At which pressure does the volume per atom of Pb6TeSe2S3 (P4/mmm) come to 27.244 Å³, within 0.090 Å³? This was determined from PBEsol calculations in GPAW. It should be kept in mind that calculations are possible at 0, 0.5, 1 and 2 GPa and at no other settings.

The initial run was done at 0 GPa and yields 27.915 Å³. The value so far is too high. Since pressure lowers the volume per atom, the next run uses 0.5 GPa, which gives 27.664 Å³. The linear estimate based on the last two points is about 1.34 GPa. Since 1 GPa is the nearest setting that can be used, it was run next and yields 27.424 Å³. The change was in the right direction but too small, so the next run was made further on, at 2 GPa. This gives 26.975 Å³. The search ends without a match. The settings 1 GPa and 2 GPa are neighbours and bracket the target of 27.244 Å³, yet both results lie outside the tolerance. 1 GPa comes closest, giving 27.424 Å³, and linear interpolation places the target at about 1.40 GPa.